This search looked for the biaxial strain in the (001) plane that brought the density of Na2Mg2CS (P4mm) to 2.178 g/cm³, within 0.004 g/cm³, using PBEsol calculations in VASP 6.6.1. No runs were possible at settings other than -1.5, -0.75, 0, +0.75 and +1.5 %.

The first run, at +0.75 %, gave 2.115 g/cm³. The value so far was too low. Since stretching a crystal usually lowers its density, the next run used -0.75 %, which gave 2.158 g/cm³.

A straight line through the last two runs reached the target at about -1.45 %. The nearest available setting was -1.5 %, which gave 2.180 g/cm³. This met the target within the tolerance. In all, three runs were made.